Candidates: 12 crystals of space group P3m1. Wanted: a density of states near the Fermi level of 0.552 states/eV per atom, tolerance 0.020 states/eV per atom. The density of states near the Fermi level is computed candidate by candidate with r2SCAN+rVV10 in VASP 6.6.1. The crystal structures were relaxed beforehand with rev-vdW-DF2.

The mean atomic mass is already known for every candidate:

```
candidate  mean atomic mass (u)
PtWSnSe6                 107.94
ReWTe2Se2                130.53
PtWSnTe6                 140.36
TaWTeS3                   98.09
Pt3Te2Se4                128.48
Mo2SeS3                   61.18
WPbSe2S2                 102.18
ReSnSe2S2                 87.83
PtWSnS6                   76.67
Sn2Te3S                  108.71
GePbCS                    80.98
ZrVMoS6                   47.83
```

For crystals of space group P3m1, earlier results link mean atomic mass and density of states near the Fermi level. A higher mean atomic mass mostly means a higher density of states near the Fermi level. The next candidate is chosen on that basis. The first candidate is TaWTeS3. Its density of states near the Fermi level comes out as 0.414 states/eV per atom. That is too low. Next comes a crystal with a higher mean atomic mass: Pt3Te2Se4, at 128.48 u. It gives 0.292 states/eV per atom. The result for Pt3Te2Se4 moved away from the target, against the rule of thumb. The mean atomic mass is not all that counts. The search goes on. Result too low. Next candidate PtWSnTe6, mean atomic mass 140.36 u, higher than before. Result 0.560 states/eV per atom. This is the crystal that was looked for. The search ends here.